We ask at which strain along [1-100] under uniaxial stress the mean nearest-neighbour distance of SiC (wurtzite) reaches 1.8691 Å, within 0.0020 Å. PBE calculations in VASP 6.6.1 answer this. Calculations are available only at -3, -2, -1 and 0 %.

At -1 %, the result is 1.8828 Å. Because stretching a crystal usually moves its atoms apart, a result that is too high points to -3 %. That setting gives 1.8642 Å. Runs at -3 % and -1 % bracket the target. We try -2 %, between them, and obtain 1.8732 Å. No setting meets the tolerance. The target of 1.8691 Å lies between the results for -3 % and -2 %, two neighbouring settings. The closer one is -2 %, with 1.8732 Å. A straight line between the two results reaches the target near -2.5 %.